Tuning the volume per atom of ZrTiO4 (P2/c) by biaxial strain in the (001) plane

We ask at which biaxial strain in the (001) plane the volume per atom of ZrTiO4 (P2/c) reaches 12.71 Å³, within 0.02 Å³. PBEsol calculations in VASP 6.6.1 answer this. Calculations are available only at -2.4, -1.2, 0, +1.2 and +2.4 %.

At -2.4 %, the result is 12.62 Å³. The value so far is too low. Since stretching a crystal usually gives it more volume, the next run uses 0 %. It gives 12.78 Å³.

A straight line through the last two runs reaches the target at about -1.0 %. The nearest available setting is -1.2 %. It gives 12.70 Å³. The target is reached within the tolerance. In total, three runs were made.

All runs described above are listed below in order.

\begin{tabular}{lr}
\hline
strain (\%) & volume per atom (Å³) \\
\hline
-2.4 & 12.62 \\
0 & 12.78 \\
-1.2 & 12.70 \\
\hline
\end{tabular}